The question is which of 9 crystals of two elements comes within 0.2 km/s of a longitudinal speed of sound of 5.7 km/s. Calculations with RPBE in SIESTA check one candidate at a time. From earlier calculations, the candidates have the following mean nearest-neighbour distances:

```
candidate  structure  mean nearest-neighbour distance (Å)
ScPt       CsCl type                                2.883
GaN         wurtzite                                1.990
CdTe        wurtzite                                2.893
SiO2          P3_121                                1.641
GaAs       rock salt                                2.743
HfN          WC type                                2.321
MgTe        wurtzite                                2.855
HgTe        wurtzite                                2.879
AlCo       CsCl type                                2.488
```

Earlier results for crystals of two elements show a trend: as the mean nearest-neighbour distance grows, the longitudinal speed of sound mostly falls. This trend steers the choice of the next candidate.

The search begins with HgTe, whose longitudinal speed of sound is 2.9 km/s. The result stays under the target. The next candidate, GaN, has a smaller mean nearest-neighbour distance (1.990 Å) and gives 7.0 km/s. A straight line through the last two results puts the target at a mean nearest-neighbour distance of about 2.272 Å. Of the remaining candidates, HfN comes closest (2.321 Å) and gives 5.6 km/s. This crystal is the one the search looks for, and the search ends after three runs.